The question is which of 15 crystals that contain oxygen has a density of 13.131 g/cm³, within 0.200 g/cm³. We calculate the density one candidate at a time with PBEsol in Quantum ESPRESSO.

We already have the mean atomic mass for all candidates, as shown in the table.

```
candidate   structure  mean atomic mass (u)
GaCuW2O8           P2                 52.41
Cs2SrV4O12     P4/mmm                 39.43
CaTa2O6         P-31m                 55.33
RbTlO2           R-3m                 80.46
KInH2O2            Pm                 31.32
TaRhO4         I4_1md                 57.98
TaWCO            P3m1                 98.20
CaHfSO2        P4/mmm                 56.53
CaTeO4         I4_1/a                 38.61
HfSnO4         I4_1/a                 60.20
ZnAlInO4         Imma                 38.74
GaCd2AgO4       I-42m                 58.30
Al2O3            Cmcm                 20.39
AlGaFe4O8       F-43m                 32.01
Rb2MoO4        spinel                 47.27
```

Earlier results for crystals that contain oxygen show that a higher mean atomic mass mostly goes with a higher density. We use that to guide the choice.

Starting with AlGaFe4O8, we get a density of 5.206 g/cm³. We fell short, so the next pick has a higher mean atomic mass. That is TaWCO, with 98.20 u, giving 13.091 g/cm³. This crystal fits the requirement, which wraps up the search after two runs.